For SrBiO3 (P2_1/c), the question is which biaxial strain in the (001) plane brings the mean nearest-neighbour distance to 2.252 Å within 0.002 Å. Calculations with r2SCAN in VASP 6.6.1 were used to find out. For this part of the report, the only settings that could be modelled were 0, +1.5, +3 and +4.5 %.

At 0 %, the first calculation gives 2.226 Å. It is known that stretching a crystal usually moves its atoms apart. As the result up to this point was too low, this pointed towards +1.5 %, which gave 2.237 Å.

A linear estimate based on the last two runs gives about +3.5 %. The nearest available setting is +3 %, and there the result is 2.247 Å. Moving in the same direction but further, to +4.5 %, gives 2.258 Å. None of the available settings met the tolerance. The target, 2.252 Å, lies between the results for +3 % and +4.5 %, two neighbouring settings, and +3 % comes closest with 2.247 Å. Drawing a straight line between the two results gives an estimate of about +3.7 % for the target.